This search covers 14 crystals of three elements. The target is a maximum zone-centre phonon frequency without LO shift of 391 cm⁻¹, within 20 cm⁻¹. PET-OMat-S calculations in UPET are run for one candidate at a time. Earlier calculations give the mean nearest-neighbour distance for every candidate. The following table lists them.

```
candidate     structure  mean nearest-neighbour distance (Å)
ZnCdO2             P3m1                                 2.05
In2BAs3            Imm2                                 2.30
Nb2AlN         P6_3/mmc                                 2.37
AlRu2W          Heusler                                 2.65
Li3AuCl4         I4/mmm                                 2.58
Y2Se2S            P-6m2                                 2.78
HfWS4             P-4m2                                 2.47
PbHF       half-Heusler                                 2.56
HfTiGe           P4/nmm                                 2.65
Hg2SeS              R3m                                 2.63
Mn3AlC            Pm-3m                                 2.06
TaCrAl10           P312                                 2.74
ZnBe4Ag           F-43m                                 2.35
TaRhW2           P4/mmm                                 2.72
```

Earlier results for crystals of three elements show that those with a larger mean nearest-neighbour distance mostly have a lower maximum zone-centre phonon frequency without LO shift. This trend guides the choice of candidates.

Candidate one is ZnCdO2. Its calculated maximum zone-centre phonon frequency without LO shift is 511 cm⁻¹.

The target is lower than this result. A candidate with a larger mean nearest-neighbour distance is therefore chosen. In2BAs3, at 2.30 Å, gives 575 cm⁻¹.

For In2BAs3, the result went the wrong way. The mean nearest-neighbour distance alone does not determine the outcome. Since the target has been exceeded, Li3AuCl4 is chosen for its larger mean nearest-neighbour distance of 2.58 Å, and it gives 234 cm⁻¹.

A straight line through the last two results puts the target at a mean nearest-neighbour distance of about 2.45 Å. Of the crystals left, HfWS4 comes nearest with 2.47 Å, and it gives 389 cm⁻¹.

This crystal meets the requirement. The search ends after four runs.